**Setting the band gap of TiSiO4 (P2) by means of the biaxial strain in the (001) plane**

I searched for the biaxial strain in the (001) plane at which the calculated band gap of TiSiO4 (P2) equals 5.13 eV within 0.01 eV. All runs used r2SCANh in VASP 6.6.1. I took the structures from an earlier relaxation with PBE. Only a fixed set of settings could be run, namely 0, +1.2, +2.4 and +3.6 %.

A first run at +3.6 % resulted in 4.93 eV. Since the first result, taken at the outermost setting, was too low, only one direction was left to explore. The next run used +1.2 % and returned 5.12 eV. This is within the tolerance, so the search ended there after two runs.